### Search over the share of S replaced by Se for a target lattice parameter a of BiSbS3 (single layer)

Calculations with LDA in CP2K were used to establish the share of S replaced by Se at which BiSbS3 (single layer) attained a lattice parameter a of 4.0080 Å, with a tolerance of 0.0060 Å. The grid of settings comprised 0, 33.3, 50, 83.3 and 100 % only.

At 0 %, the initial calculation yielded 3.9007 Å. Since the result from the extreme setting used first was too low, all remaining candidates lay on one side of it. The run with 50 % followed and yielded 3.9614 Å.

The straight line through the previous two runs crossed the target at about 88 %. At 83.3 %, the setting nearest to this, the value was 4.0084 Å. The value was within the tolerance, and the search was complete after three runs.

All runs described above are listed in the table below in the order in which they were performed.

| share replaced (%) | a (Å) |
|---|---|
| 0 | 3.9007 |
| 50 | 3.9614 |
| 83.3 | 4.0084 |